Screening films that contain indium by surface energy

The target is a surface energy of 0.244 J/m², with a tolerance of 0.030 J/m². There are 11 films that contain indium to choose from. Each surface energy comes from a MACE-MPA-0 calculation in MACE 0.3.16.

Previously calculated values of the mean nearest-neighbour distance are shown below. Each row is one candidate.

```
candidate,crystal structure,film,mean nearest-neighbour distance (Å)
In5Sb2AsP2(11-20),R3m,6.5 Å,2.634
AlInCO(11-20),P3m1,5.2 Å,1.945
GaInN2(110),I-42d,5.1 Å,1.948
GaIn3P4(010),Cm,10.2 Å,2.464
AlInP2(11-20),R3m,4.0 Å,2.366
InP(001),rock salt,10.9 Å,2.718
Al3GaInAs5(11-20),R3m,6.2 Å,2.467
Al4InAs2P3(100),Imm2,6.0 Å,2.388
InAgO2(10-10),R-3m,4.7 Å,2.103
Al3InAs4(010),Cm,10.2 Å,2.476
GaIn4As2P3(11-20),R3m,4.2 Å,2.492
```

Candidates are chosen with one trend in mind. In earlier results for films that contain indium, those with a larger mean nearest-neighbour distance mostly show a lower surface energy. For In5Sb2AsP2(11-20), the first candidate, the surface energy is 0.416 J/m². The value exceeds the target. The search moves to a larger mean nearest-neighbour distance. InP(001) has 2.718 Å and gives 0.230 J/m². This crystal meets the target. No further candidates were checked.